Candidates are drawn from 16 crystals of four elements, and for each in turn the longitudinal speed of sound is calculated with MACE-MPA-0 in MACE. The aim is a value of 6.310 km/s, within 0.100 km/s. The mean atomic mass of each candidate is already known and is listed below.

| candidate | mean atomic mass (u) |
|---|---|
| Sc2ZrAs2Se2 (Pmmm) | 69.8 |
| Ni6Pt2Si3Ge (P3m1) | 74.9 |
| GaInB2N4 (Pm) | 32.8 |
| Sc4Pd3PtSb4 (P-43m) | 98.4 |
| La2AlFeO6 (C2/m) | 45.7 |
| BaZr2SnO6 (Pmm2) | 53.4 |
| AlGaSbAs (P3m1) | 73.3 |
| Si6GeSn2C3 (Cm) | 42.9 |
| MgZn2HgO4 (Pm) | 52.5 |
| Y3Ta2Al3O14 (C2) | 42.4 |
| B4SbAsP2 (Cm) | 37.7 |
| Mg2HfTiO6 (P4/mmm) | 37.1 |
| PtIr2RuSi4 (Pm) | 99.1 |
| K2SrC2O6 (R-3m) | 26.0 |
| Fe2CoNiB4 (Pm) | 34.1 |
| MnCoNi5Os (Pmm2) | 74.7 |

For crystals of four elements, earlier calculations indicate that the longitudinal speed of sound is mostly lower where the mean atomic mass is higher. The selection of candidates follows this trend.

The search begins with Sc4Pd3PtSb4, which gives 4.481 km/s.

With the result below the target, BaZr2SnO6 follows, having a mean atomic mass of 53.4 u, which is lower. Its result is 6.072 km/s.

The straight line through the two most recent results meets the target at a mean atomic mass of about 46.7 u. Nearest of the rest is La2AlFeO6, at 45.7 u, with a result of 6.303 km/s.

The result falls within the tolerance of the target, so this is the crystal being sought.